Calculations with PBE in PySCF 2.15.1 are used to find the strain along the line at right angles to a shortest lattice vector under uniaxial stress at which the work function of ReMoS4 (single layer) comes to 4.281 eV, within 0.004 eV. The structures themselves come from an earlier relaxation with PBEsol. The available runs cover -0.8, 0, +0.8 and +1.6 % and nothing in between.

Starting from +1.6 %, the calculation gives 4.365 eV. An extreme setting was tried first, and the result was too high. The settings on the far side of it do not exist, so the search turns to 0 %. This run gives 4.301 eV.

A straight line through the last two runs reaches the target at about −0.50 %. The nearest available setting is −0.8 %, which gives 4.282 eV. This result falls inside the tolerance, and the search stops here.